The question to be answered is at which strain along [001] under uniaxial stress the volume per atom of ZrSnS4 (P-4m2) reaches 23.34 Å³, within 0.01 Å³. It is answered by calculations with PET-MAD-S 1.6+D3(BJ) in UPET. Only a limited set of settings is available for the calculations, namely -3, -2, -1 and 0 %.

The first run, at -1 %, gives 23.25 Å³.

The next setting is fixed by the observation that stretching a crystal usually gives it more volume. As the present value is too low, the run is made at 0 %. It gives 23.34 Å³.

The target of 23.34 Å³ is thus met within the tolerance, and the search is complete after two runs.